Which of the 11 crystals that contain vanadium reaches a volume per atom of 14.42 Å³, within 0.20 Å³? We answer this by calculating candidates one at a time with PBE+U in VASP.

For each candidate we already know the mean atomic mass, as shown below.

```
candidate,mean atomic mass (u)
VFe2O3F3 (Pmn2_1),29.74
Cs2Ti6V2O17 (C2/m),34.33
Ba5V3Cr2O14 (P1),48.64
V4Mn2Fe3O18 (P-1),28.49
VTlF4 (C2/c),55.22
VFeCo2O6 (P-1),32.06
CsVB2O6 (Pmn2_1),30.15
Li6V2PdF18 (C2),21.92
NaVSe2O8 (C2/m),29.99
Rb3VMn2O6 (P-1),42.77
VCr2O5 (Cmcm),29.37
```

Earlier results for crystals that contain vanadium show that those with a higher mean atomic mass mostly have a larger volume per atom. We use this to guide the choice of candidates.

We started with CsVB2O6, which gives 15.67 Å³. Since the value is too high, we picked V4Mn2Fe3O18, which has a lower mean atomic mass of 28.49 u. The result is 11.72 Å³. The result is below the target, which points to a crystal with a higher mean atomic mass. Next is NaVSe2O8 (29.99 u), giving 14.45 Å³. With this value inside the tolerance, the search is complete and this crystal is the answer.